## Finding the biaxial strain in the (010) plane that gives ZrNbRu2Si2 (Pm) a set density

At which biaxial strain in the (010) plane does ZrNbRu2Si2 (Pm) reach a density of 7.96 g/cm³, within 0.01 g/cm³? r2SCAN calculations in VASP answer this. Runs can be made at -1, 0, +1 and +2 % only.

The run at −1 % comes out at 8.07 g/cm³.
The value is too high. Since stretching a crystal usually lowers its density, the next setting is 0 %, which gives 8.01 g/cm³.
The last two runs, joined by a straight line, point to about +0.8 %. At +1 %, the closest available, the result is 7.96 g/cm³.
This matches 7.96 g/cm³ within the tolerance. The search ends after three runs.